The question addressed here is what pressure gives SiO2 (Fd-3m) a volume per atom of 16.97 Å³, to within 0.02 Å³. Each step is a calculation with PBEsol, carried out in VASP. The available settings are limited to 0, 1.5, 3 and 4.5 GPa.

The search begins at 0 GPa, which yields 17.13 Å³. It is known that pressure lowers the volume per atom. As the value at this point was too high, 1.5 GPa was chosen next and returned 16.96 Å³. As this is close enough to the target of 16.97 Å³, no further runs were needed. For exactly 16.97 Å³, interpolation between runs gives a setting of about 1.41 GPa.